**Searching among crystals of space group I4_1/amd that contain oxygen for a given Grüneisen parameter**

The aim is to identify, among 12 crystals of space group I4_1/amd that contain oxygen, one with a Grüneisen parameter of 0.595 within 0.020, and to this end the candidates are calculated one at a time with PBEsol in VASP. The table below gives the Debye temperature of the candidates, taken from earlier calculations.

```
candidate  elastic Debye temperature (K)
ZrO2                               389.7
ScPO4                              726.7
LuPO4                              490.6
YPO4                               563.6
GeO2                               610.1
SnO2                               401.5
LaPO4                              395.3
HfSiO4                             600.7
SnSiO4                             614.8
CaCrO4                             425.8
LiTiO2                             913.3
ZrCO4                              750.1
```

Earlier results for crystals of space group I4_1/amd that contain oxygen show that those with a higher Debye temperature mostly have a larger Grüneisen parameter, and this trend guides the choice of candidates.

The search opens with YPO4, for which the Grüneisen parameter comes to 0.847.

Since this is too high, a crystal with a lower Debye temperature is taken next: CaCrO4, with a Debye temperature of 425.8 K, which gives 0.835.

With the value too high, the next choice is ZrO2, which has a lower Debye temperature of 389.7 K and gives 0.290.

From a straight line through the last two results, the target should correspond to a Debye temperature of roughly 409.9 K, and the nearest remaining candidate, SnO2 with 401.5 K, gives 0.600.

This crystal thus meets the target of 0.595, which concludes the search.